# Adjusting the biaxial strain in the (001) plane to obtain a chosen density for Al4As3P (Pmm2)

The question addressed by these PBEsol+D3(BJ) calculations in VASP is at which biaxial strain in the (001) plane the density of Al4As3P (Pmm2) equals 3.533 g/cm³, within a tolerance of 0.004 g/cm³. Runs can be performed at -2.4, -1.6, -0.8 and 0 %, and at no settings in between.

At 0 %, the first calculation gives a value of 3.478 g/cm³. At this point the result is too low. It is known that stretching a crystal usually lowers its density. This points the search toward -1.6 %, where the value is 3.532 g/cm³. The result lies within the tolerance, and the search is complete after two runs.